To find a crystal with an effective electron mass of 0.166 mₑ (tolerance 0.030 mₑ) among 11 crystals of space group P3m1 that contain chlorine, we calculated candidates individually with PBE in VASP.

Below, the candidates are listed together with their minimum direct gap, taken from earlier calculations.

```
candidate   minimum direct gap (eV)
Mg2PCl                         1.78
Cs3SbAsCl9                     2.53
Tl3BiSbCl9                     2.76
CsAu3PCl                       0.78
Na2LiBr2Cl                     4.29
Li2CuBr2Cl                     1.80
LiAuCl2                        1.28
CsAu3AsCl                      0.83
Rb3BiSbCl9                     2.84
AlCuNCl                        1.97
CsAu3SbCl                      0.91
```

Guided by earlier results for crystals of space group P3m1 that contain chlorine, candidates were chosen on the basis that a larger minimum direct gap mostly goes with a larger effective electron mass among them.

1. With CsAu3AsCl as the first candidate, the effective electron mass is 0.197 mₑ.
2. Next, CsAu3PCl was chosen for its smaller minimum direct gap of 0.78 eV, since the previous value was too high. It yields 0.168 mₑ.

No other candidates were needed, because this crystal meets the target of 0.166 mₑ within the tolerance.